The task is to find, among 10 crystals of three elements, a crystal whose band gap is 6.7 eV, to within 0.2 eV. Each candidate is calculated in turn with PBE0 in VASP 6.6.1. These calculations start from structures that had been relaxed with r2SCAN, not with the method used for the values themselves.

We start from the mean atomic mass, which is known for all candidates. It is listed here:

| candidate | structure | mean atomic mass (u) |
|---|---|---|
| BiVO4 | I4_1/amd | 54.0 |
| AlIn2Sb3 | I-4m2 | 103.7 |
| BaZrO3 | cubic perovskite | 55.3 |
| Si3SnO8 | C2/m | 27.6 |
| ScAl3O6 | Cm | 22.2 |
| GaB3P4 | Cm | 28.3 |
| Si6GeSn5 | P31m | 69.6 |
| ScAsO4 | I4_1/amd | 30.6 |
| BaCu2Se2 | I4/mmm | 84.5 |
| AlAsS4 | I-4 | 38.4 |

For crystals of three elements, a higher mean atomic mass has mostly gone together with a smaller band gap in earlier results. We use this to decide which candidate to try.

1. Our first choice is Si6GeSn5, and its band gap turns out to be 1.3 eV.
2. That is too low, so the next candidate should have a lower mean atomic mass: ScAl3O6, at 22.2 u. It gives 6.8 eV.

This matches the target within the tolerance, so this crystal is the one we were looking for.